At which biaxial strain in the (10-10) plane does the minimum direct gap of TeO3 (R-3c) come to 1.73 eV, within a tolerance of 0.02 eV? To answer this, a series of r2SCAN calculations was run in the unnamed code. Calculations are available only at -1.6, -0.8, 0, +0.8 and +1.6 %, so the answer can be given only in terms of these settings.

The first setting tried is 0 %, which gives 1.98 eV. The value lies above the target, but one run alone cannot show which way to go, and a second run at -0.8 % therefore follows. It gives 2.09 eV. A linear estimate from the two latest runs gives about +1.82 % for the target, and the nearest available setting, +1.6 %, produces 1.73 eV. The search concludes at +1.6 % with a value of 1.73 eV, meeting the target of 1.73 eV after three runs.

The runs described above are collected in the table below, in the order in which they were carried out.

| strain (%) | minimum direct gap (eV) |
|---|---|
| 0 | 1.98 |
| -0.8 | 2.09 |
| 1.6 | 1.73 |